The task is to find, among 13 crystals of four elements, a crystal with a mean nearest-neighbour distance of 2.00 Å, within 0.03 Å. Candidates are calculated one at a time with PBEsol in Quantum ESPRESSO 7.5. For every candidate, the mean atomic mass is known in advance, as listed here.

```
candidate              mean atomic mass (u)
MgZnTeSe (R3m)                           74
BaGaCuP2 (I-4m2)                         67
Sr2FeWSe6 (Fm-3m)                        89
Y2Zn2AuPt (P4mm)                        117
CrFeAsP (P3m1)                           53
V2W2Si5Ge3 (Pm)                          69
Mg2ZnCoF8 (P-1)                          27
NaLaTi2O6 (P4/mmm)                       35
BaHfGe2O7 (Imma)                         52
La2Zn3Pd4Ge3 (P6/mmm)                    93
GaInAsP (Pmc2_1)                         73
Sr2TiRuO6 (P4/mmm)                       42
Mg2HgSeS2 (P3m1)                         65
```

The choice of candidates follows a trend seen in earlier results for crystals of four elements, where a higher mean atomic mass mostly goes with a larger mean nearest-neighbour distance.

First, BaGaCuP2 is calculated. Its mean nearest-neighbour distance is 2.60 Å. The value lies above the target, so Mg2ZnCoF8, whose mean atomic mass is lower at 27 u, is calculated next. It gives 1.99 Å. The target of 2.00 Å is met by Mg2ZnCoF8, at 1.99 Å. The search took two runs.